At which strain along [1-100] under uniaxial stress does the density of AlGaIn2Se3S (P3m1) reach 4.79 g/cm³, to within 0.01 g/cm³? Calculations with PBE+D3(BJ) in VASP answer this. Calculations are limited to -1.6, -0.8, 0, +0.8 and +1.6 %.

At 0 %, the first calculation gives 4.75 g/cm³. The value so far is too low. Since stretching a crystal usually lowers its density, the next setting is -0.8 %, on the side this points to. It gives 4.77 g/cm³. The last two runs, joined by a straight line, point to about -1.60 %. The run is made at -1.6 %, the nearest setting, and gives 4.79 g/cm³. That meets the target of 4.79 g/cm³ within the tolerance, so no further runs are needed.